The question was at which pressure the lattice parameter a of In5Cu6Ag (P3m1) reaches 3.07 Å, to within 0.01 Å. I've tried to answer it with MACE-MPA-0 calculations in MACE. The calculations can only be run at 0, 2, 4 and 8 GPa.

I started at 0 GPa, which gave 3.14 Å. So far the value had come out too high. As pressure usually shortens the lattice parameters, the sensible next step was 2 GPa, and that run gave 3.11 Å. Fitting a straight line to the last two runs points to about 4.7 GPa. The run at 4 GPa, as close to that as the settings allow, gave 3.07 Å. That falls within the tolerance, so no further runs were needed.